# Finding the biaxial strain in the (10-10) plane that gives PtRh (R-3m) a chosen mean nearest-neighbour distance

The aim was to find the biaxial strain in the (10-10) plane that brings the mean nearest-neighbour distance of PtRh (R-3m) to 2.684 Å, within 0.006 Å. I calculated it with PBEsol in VASP 6.6.1. Only the settings -4.5, -3, -1.5 and 0 % are open to calculation here.

The first run, at 0 %, gives 2.720 Å. So far the value is too high. Since stretching a crystal usually moves its atoms apart, I moved to -1.5 %, which gives 2.684 Å. The result meets the target of 2.684 Å within the tolerance, so the search ends after two runs.